Finding the strain along [010] under uniaxial stress that gives NiSi (Pnma) a chosen uniaxial stress

Using AM05 in SIESTA, we look for the strain along [010] under uniaxial stress at which NiSi (Pnma) has a uniaxial stress of 0.4 GPa, give or take 0.1 GPa. Calculations are available only at the following settings: -1, -0.5, +0.5 and +1 %.

We start at -1 % and obtain -0.8 GPa. So far the result is too low, and more stretching needs more tensile stress. The search therefore moves to -0.5 %, on the side that corrects this, and obtains -0.4 GPa.

A straight line through the last two runs reaches the target at about +0.50 %. The nearest setting available is +0.5 %, which gives 0.4 GPa. With that, the target is reached within the tolerance and the workflow stops.